The aim is to find, among 11 films that contain phosphorus, a crystal whose ionisation energy is 5.31 eV within 0.05 eV. We calculate one candidate after another, using PBE in VASP 6.6.1. The following table summarises what earlier calculations tell us about the band gap of each candidate.

| candidate | crystal structure | film | band gap (eV) |
|---|---|---|---|
| In5As2P3(100) | Imm2 | 4.3 Å | 1.712 |
| Al3BP4(010) | Cm | 5.6 Å | 0.746 |
| Al3GaSb2P2(11-20) | R3m | 8.3 Å | 0.942 |
| In2PN(11-20) | P3m1 | 3.9 Å | 1.508 |
| Al3Ga2As2P3(100) | Imm2 | 5.9 Å | 0.462 |
| Al2Ga3As4P(11-20) | R3m | 6.0 Å | 0.385 |
| AlGa2P2N(100) | Imm2 | 3.6 Å | 1.091 |
| AlGa4P5(100) | I-4 | 8.7 Å | 1.213 |
| Al2GaP3(11-20) | P3m1 | 3.9 Å | 2.144 |
| BaGaCuP2(100) | I-4m2 | 7.9 Å | 0.271 |
| Hg2PBr(11-20) | R3m | 6.5 Å | 1.830 |

Earlier results for films that contain phosphorus show that those with a larger band gap mostly have a higher ionisation energy, and we use this to guide the choice.

AlGa4P5(100) goes first, with an ionisation energy of 4.63 eV. The result is below the target, so we pick a crystal with a larger band gap. Hg2PBr(11-20), at 1.830 eV, gives 5.76 eV. A straight line through the last two results puts the target at a band gap of about 1.584 eV. Of the candidates left, In2PN(11-20) comes nearest (1.508 eV), and it gives 5.32 eV. This crystal meets the target of 5.31 eV within the tolerance, which ends the search after three runs.